# Searching crystals that contain titanium for a target transverse speed of sound

This page follows a search among 11 crystals that contain titanium for a transverse speed of sound of 5.35 km/s, within 0.10 km/s. Each candidate gets its own PBEsol calculation in the unnamed code. Earlier calculations give the mean nearest-neighbour distance for every candidate, as the following table shows.

\begin{tabular}{lr}
\hline
candidate & mean nearest-neighbour distance (Å) \\
\hline
TiAg3 (P4/mmm) & 2.820 \\
TiMo6 (C2/m) & 2.684 \\
TiNiGe (P-62m) & 2.448 \\
TiNbAl4 (Amm2) & 2.703 \\
Ti2FeSe2S2 (C2/m) & 2.346 \\
Ca2Ti2O5 (P4/mmm) & 2.080 \\
Ti3NbN4 (Pmmm) & 2.103 \\
TiAl2Ag (I-4m2) & 2.748 \\
ZrTiCo2Bi2 (P-4m2) & 2.613 \\
Ti2TaW (Heusler) & 2.757 \\
Ti3AlN2 (P6\_3/mmc) & 2.185 \\
\hline
\end{tabular}

We choose candidates using a trend from earlier results for crystals that contain titanium: where the mean nearest-neighbour distance is larger, the transverse speed of sound is mostly lower.

We start with TiMo6, which gives 3.30 km/s.

This is too low, so we move to a crystal with a smaller mean nearest-neighbour distance: Ti3AlN2, with 2.185 Å. It gives 5.35 km/s.

That makes this crystal the one we want, and we stop here.